This section looks for the pressure at which the volume per atom of Ti5Se4 (I4/m) comes to 16.63 Å³ (to within 0.06 Å³). The calculations use HSE06 in the unnamed plane-wave code. The choice of settings is limited to 0, 2.5, 5 and 7.5 GPa, and no further values can be calculated.

A first calculation at 2.5 GPa yields 17.34 Å³.

As things stand the result is too high. We know that pressure lowers the volume per atom, and this points towards 7.5 GPa. That setting gives 16.63 Å³.

The result falls within the tolerance, so no further runs are needed. In all, two runs were made.